## Selecting from crystals that contain titanium a crystal with a wanted minimum direct gap

Task: search 12 crystals that contain titanium for a minimum direct gap of 2.86 eV within 0.04 eV, running r2SCAN in Quantum ESPRESSO 7.5 for one candidate at a time. All crystal structures had first been relaxed with LDA. The candidates, with their known mean atomic mass:

```
candidate           structure  mean atomic mass (u)
BaTiO3                   Amm2                 46.64
TiSi4C5                   R3m                 22.03
Sr3ZrHfTiO9              Amm2                 48.30
Ba2HfTiO6                Pmm2                 59.70
BaTiO3       cubic perovskite                 46.64
ZrTi3O8                  C2/m                 30.23
BaTiO3                   P4mm                 46.64
Zr2TiO6                  Immm                 36.26
NaLaTi2O6              P4/mmm                 35.36
HfTiO4                     Pc                 48.39
LiLaTi2O6                Pmm2                 33.76
BaTiO3                    R3m                 46.64
```

Guide: in earlier results for crystals that contain titanium, the minimum direct gap is mostly larger where the mean atomic mass is higher.

First, LiLaTi2O6. Its minimum direct gap comes out as 2.73 eV.

Too low, so the next pick has a higher mean atomic mass: Zr2TiO6, 36.26 u, giving 2.43 eV.

Zr2TiO6 goes the wrong way, contrary to the rule of thumb. So mean atomic mass is not the whole story. We go on. To bring the value up, we choose a higher mean atomic mass. BaTiO3 (Amm2) has 46.64 u and gives 2.84 eV.

Its value matches 2.86 eV within the tolerance, so this is the crystal looked for.